**Screening of crystals that contain magnesium by density**

Among 12 crystals that contain magnesium, a crystal with a density within 0.20 g/cm³ of 1.91 g/cm³ is sought. Each candidate is calculated in turn with PBE, using VASP 6.6.1.

The mean atomic mass of each candidate is already known and is listed below.

| candidate | mean atomic mass (u) |
|---|---|
| Mg2GaIn3O8 (R-3m) | 42 |
| Mg2Mn2Te3Se (P3m1) | 78 |
| MgAuP (P-62m) | 84 |
| SrMgTaAlO6 (F-43m) | 42 |
| Mg5Al3 (Amm2) | 25 |
| MgCdO2 (Cm) | 42 |
| MgZnO2 (C2/m) | 30 |
| Mg2HfTiO6 (Pmm2) | 37 |
| MgS (wurtzite) | 28 |
| Mg2SiGeN4 (Pc) | 26 |
| MgGa2N2 (R-3m) | 38 |
| Mg2Zn5CdSe8 (R3m) | 70 |

For crystals that contain magnesium, earlier results indicate that the density is mostly higher where the mean atomic mass is higher. The choice of candidates follows this. The search begins with MgGa2N2. Its density is 5.31 g/cm³. Being above the target, this calls for a lower mean atomic mass. Mg5Al3, at 25 u, gives 2.09 g/cm³. This crystal meets the target of 1.91 g/cm³ within the tolerance, and the search stops.